# Which of the crystals of space group I4/mmm that contain phosphorus has the wanted density?

Which of 8 crystals of space group I4/mmm that contain phosphorus has a density of 7.7 g/cm³, within 0.2 g/cm³? We calculate the density for one candidate at a time with PBE in CP2K. For every candidate we already know the mean atomic mass, given in the following table.

```
candidate  mean atomic mass (u)
LaPd2P2                      83
Pb4P                        172
YNi2P2                       54
Sc2PC2                       29
Bi4P                        173
Al3Sb2P                      59
LaNi2P2                      64
CaNi2P2                      44
```

For crystals of space group I4/mmm that contain phosphorus, earlier results suggest that the density is mostly higher where the mean atomic mass is higher. We let this guide the search.

We start with CaNi2P2, which gives 5.0 g/cm³. The value is too low. LaPd2P2 has a higher mean atomic mass, namely 83 u, so it comes next, giving 7.6 g/cm³. So LaPd2P2 is the crystal we were looking for, with 7.6 g/cm³, found after two runs.